Target: a formation energy of -1.34 eV/atom, with a tolerance of 0.06 eV/atom. Candidates: 11 crystals of space group Cm. Each is calculated in turn with PBEsol in VASP. The table below gives the known mean atomic mass of every candidate.

```
candidate,mean atomic mass (u)
CsK3S6,44.26
Ga4InP5,54.86
Ti4SN4O,29.56
Al2In3SbN4,57.62
La4C4SO3,56.98
MgZnHgTe3,112.18
Nb3Co6PtW3,106.07
Sc4TiPN4,31.47
MgCd7O8,58.70
HfTi2O5,44.28
Co2WSnO7,48.40
```

Among crystals of space group Cm, a higher mean atomic mass has mostly gone with a higher formation energy in earlier results, and this guides which candidate we try.

Candidate one: MgZnHgTe3. Result: -0.43 eV/atom.

The last value is too high. A lower mean atomic mass points to MgCd7O8, at 58.70 u, which gives -1.23 eV/atom.

A straight line through the last two results puts the target at a mean atomic mass of about 51.35 u. Of the remaining candidates, Co2WSnO7 comes closest, with 48.40 u, and gives -1.37 eV/atom.

The result is close enough to -1.34 eV/atom, so we have found the crystal we were after.